Aim: among 9 films that contain germanium, find one with an electron affinity of 5.78 eV (tolerance 0.05 eV). Each candidate is calculated in turn with PBE, using the unnamed plane-wave code. Mean nearest-neighbour distance for each candidate, from earlier calculations:

| candidate | crystal structure | film | mean nearest-neighbour distance (Å) |
|---|---|---|---|
| Cu2GeS3(010) | Cc | 17.0 Å | 2.2631 |
| GeO2(001) | C2/m | 6.4 Å | 1.8259 |
| MgGeO3(001) | C2/m | 11.5 Å | 1.8094 |
| Cu2GeSe3(010) | Cc | 11.9 Å | 2.3999 |
| LaSiGe(100) | I-4m2 | 4.3 Å | 2.6679 |
| K2Au2GeSe4(010) | – | 10 Å, Se at the surface | 2.6212 |
| BaLi2GeS4(100) | I-42m | 13.4 Å | 2.4123 |
| AuGe2SbTe5(11-20) | P3m1 | 6.5 Å | 2.7286 |
| ZnGeP2(110) | I-42d | 3.9 Å | 2.2736 |

For films that contain germanium, a larger mean nearest-neighbour distance has mostly gone with a smaller electron affinity in earlier results. This guides the choice here.

Began with BaLi2GeS4(100) and got 3.93 eV.

Result below target. Next candidate GeO2(001), whose mean nearest-neighbour distance of 1.8259 Å is smaller. It gives 5.76 eV.

This crystal meets the target of 5.78 eV. Search ended after two runs.